Tuning the pressure of BeS (zinc blende) by isotropic strain

The aim is to find the isotropic strain that gives BeS (zinc blende) a pressure of -4.92 GPa, to within 0.40 GPa. Runs with PBEsol in the unnamed code settle the question. Runs are available only at the following settings: -3, -2.5, -2, +0.5, +1, +1.5, +2, +2.5 and +3 %.

At -3 %, the starting point, the result is 10.54 GPa. The value so far is too high. Since compressing the lattice raises the pressure, the next setting to try is -2 %, and it gives 6.60 GPa. The last two runs, joined by a straight line, give an estimate of about +0.92 %. The next run therefore goes to +1 %, the nearest available setting, giving -2.75 GPa. From a straight line through the two latest results, the target should be reached at roughly +1.70 %. At +1.5 %, the nearest setting available, the result is -3.99 GPa. A straight line through the last two runs reaches the target at about +1.87 %. The nearest available setting is +2 %, which gives -5.16 GPa. The result lies within the tolerance, and the search is finished.